# Cu4Ag (C2/m): biaxial strain in the (100) plane required for a specified volume per atom

This search looks for the biaxial strain in the (100) plane that brings the volume per atom of Cu4Ag (C2/m) to 12.694 Å³, to within 0.008 Å³, using r2SCAN calculations in VASP. The set of permitted settings is limited to -1, 0, +1 and +2 %.

The search starts at +1 %, where the result is 12.753 Å³. −1 % is chosen next because the value is too high and stretching a crystal usually gives it more volume. The calculation returns 12.617 Å³. A straight line through the last two runs reaches the target at about +0.1 %. The nearest available setting is 0 %, which gives 12.697 Å³. The result matches the target 12.694 Å³ within the tolerance, so no further runs are needed.